Setting the lattice parameter c of AlBiO3 (R3m) by share of Bi replaced by As

At what share of Bi replaced by As does the lattice parameter c of AlBiO3 (R3m) reach 6.8030 Å, within 0.0100 Å? Calculations with PBE in VASP 6.6.1 answer this. Only 0, 25, 50, 75 and 100 % are open to calculation.

A first calculation at 100 % gives 7.0133 Å. The value from the first run is too high. That run used an extreme setting, so every remaining setting lies on one side. We try 75 % next and get 6.9539 Å.

The linear estimate from the last two runs is about 11 %. We take 0 %, the nearest available, and obtain 6.8029 Å. This meets the target, 6.8030 Å, within the tolerance. The search took three runs.